The aim is to find the biaxial strain in the (11-20) plane for which ZrCo2Si6 (P-3m1) has a strain normal to the plane of 0.792 %, with a tolerance of 0.200 %. Each run is a calculation with PET-OMAD-S in UPET 0.3.1. Calculations are available only at the following settings: -2, -1, +1 and +2 %.

At +1 %, the first run gives −0.891 %.

Given that the value is too low and that a crystal that is stretched in a plane usually gets thinner across it, the appropriate next setting is −1 %. It yields 0.891 %.

The run at −1 % gives 0.891 % and meets the target of 0.792 %. In total we needed two runs.